The aim of this part of the work was to locate the thickness of a film with (11-20) faces for which the mean nearest-neighbour distance of Al2InN3 (P3m1) equals 1.904 Å within a tolerance of 0.001 Å. The calculations were carried out with PET-OMat-S in UPET. Since runs are possible only at 4.9, 6.5, 8.1 and 9.8 Å, the answer is restricted to these values.

An initial calculation at 4.9 Å yields 1.881 Å. The opening run used an extreme setting and fell short of the target. This left settings on only one side to test, so 6.5 Å was tried next and yielded 1.882 Å.

The direction of the last step was correct, but its size was insufficient. A run further along, at 9.8 Å, gives 1.904 Å. This is close enough to the target of 1.904 Å to fall within the tolerance, which ended the search.

A complete record of the runs discussed above is given in the table that follows, in the order of their execution.

| thickness (Å) | mean nearest-neighbour distance (Å) |
|---|---|
| 4.9 | 1.881 |
| 6.5 | 1.882 |
| 9.8 | 1.904 |